The search concerns Pb4Se3S (P4/mmm): which share of Pb replaced by Au gives a lattice parameter c of 11.927 Å, within 0.004 Å? It is carried out with PBEsol in Quantum ESPRESSO 7.5. Calculations are possible at 0, 6.25, 12.5 and 25 % and at no other setting.

The first run is made at 25 %. Result: 11.207 Å.

An extreme setting was used first and produced a result below the target. Only one side of the range is left to search. 6.25 % gave 11.934 Å.

A run at 12.5 % follows, between 6.25 % and 25 %, whose results enclose the target. It gives 11.924 Å.

This result lies within the tolerance, so no further runs are needed. Total: three runs.

Interpolation between runs puts exactly 11.927 Å at about 10.62 %.